We want to find the strain along [0001] under uniaxial stress at which Ge7Pb (P3m1) has a volume per atom of 26.331 Å³, give or take 0.006 Å³. To do so, we run calculations with SevenNet-0 in SevenNet 0.13.0. It helps to keep in mind that the calculations cover just -2, -1, 0, +1 and +2 %, and nothing beyond these settings.

The search opens at 0 %, with a result of 26.320 Å³.

It is known that stretching a crystal usually gives it more volume. Because the result obtained so far is too low, the next run uses +1 %, and it yields 26.335 Å³. This is close enough to the target of 26.331 Å³, so the search stops after two runs.